The question was which of 14 crystals that contain magnesium had an effective electron mass of 0.48 mₑ, within 0.02 mₑ. I calculated the effective electron mass for one candidate at a time with PBE in CP2K.

For each candidate, the minimum direct gap from earlier calculations is shown in the table.

```
candidate           minimum direct gap (eV)
MgZn5O6 (Cm)                            1.0
Mg4PdO6 (R-3c)                          1.9
Li2MgSiS4 (Pmn2_1)                      3.3
MgAl2C2 (P-3m1)                         2.9
Mg2PbSe2S (P-3m1)                       1.4
Mg2ZrSnS6 (R3)                          1.0
MgZn3Se4 (I-42m)                        1.4
Mg2Zn3CdO6 (P3m1)                       0.5
MgHfZnSiO6 (R3)                         4.1
Mg2HfTiO6 (Fm-3m)                       1.1
MgZnF4 (P-42_1m)                        5.0
MgF2 (fluorite)                         6.5
MgZnSe2 (P3m1)                          1.5
MgP2O6 (P4_2/mnm)                       2.0
```

For crystals that contain magnesium, a larger minimum direct gap had mostly gone with a larger effective electron mass in earlier results. I chose candidates with that in mind.

The search began with MgZnSe2, for which I got 0.13 mₑ. That was too low, so I took a crystal with a larger minimum direct gap next: MgF2, with a minimum direct gap of 6.5 eV. It gave 0.49 mₑ. That was within the tolerance of the target, so this crystal was the one I was looking for.